Among crystals that contain chlorine: a crystal with a target band gap

The search is among 13 crystals that contain chlorine. The target is a band gap of 2.01 eV, within 0.20 eV. Calculations are made singly, with WC in GPAW 26.7.0. The crystal structures were relaxed beforehand with PBE. This is a different method. For each candidate, the mean atomic mass is known in advance. The values are as follows.

```
candidate            mean atomic mass (u)
Ag5PS4Cl2 (Amm2)                     64.1
ZnGeCl6 (R-3)                        43.8
CsKICl (R3m)                         83.6
Cu2PbP2Cl2 (Fmm2)                    66.7
Zr2Pb2P3Cl3 (P-6m2)                  79.6
Cu2SnP2Cl2 (Fmm2)                    54.1
Sn2SbCl (R-3m)                       98.7
NiAgAsCl (R3m)                       69.2
MgH4Cl2O2 (C2/m)                     14.6
Sn4Sb2BrCl (P2/m)                   104.2
Hf2Pb2P3Cl3 (P-6m2)                  97.1
Ag10P2S8ICl3 (Cm)                    67.9
K2BrCl (P4/mmm)                      48.4
```

For crystals that contain chlorine, earlier results indicate that a higher mean atomic mass mostly goes with a smaller band gap. The candidates are chosen with this in mind.

The first choice is Cu2PbP2Cl2, with a result of 0.00 eV.

The value is too low. The next candidate, ZnGeCl6, has a lower mean atomic mass (43.8 u). For it, 1.35 eV is obtained.

Too low a value is found. Next comes MgH4Cl2O2, whose mean atomic mass is lower, at 14.6 u. The result is 5.41 eV.

The search ends without a match. From the results so far and the search rule, the wanted crystal should have a mean atomic mass between 14.6 u and 43.8 u. No untried candidate falls in this range. The closest result was obtained for ZnGeCl6, at 1.35 eV.